At what thickness of a film with (001) faces does the work function of TiSi2 (Cmcm) come to 4.32 eV, to within 0.01 eV? I looked for it with PBE, run in GPAW. At the moment the only settings I can compute are 3.6, 5.4, 7.2 and 8.9 Å.

At 8.9 Å, the first result is 4.50 eV.

My first run sat at the very end of the available settings. Its value came out too high. So the search can only move in one direction. I ran 7.2 Å next. The result is 4.43 eV.

The last step helped, but not enough. 5.4 Å, further along, gives 4.42 eV.

The direction was right, the distance too short. The next run, at 3.6 Å, gives 4.32 eV.

That result meets the target within the tolerance. No further runs are needed.

For reference, this is the full list of runs in order.

| thickness (Å) | work function (eV) |
|---|---|
| 8.9 | 4.50 |
| 7.2 | 4.43 |
| 5.4 | 4.42 |
| 3.6 | 4.32 |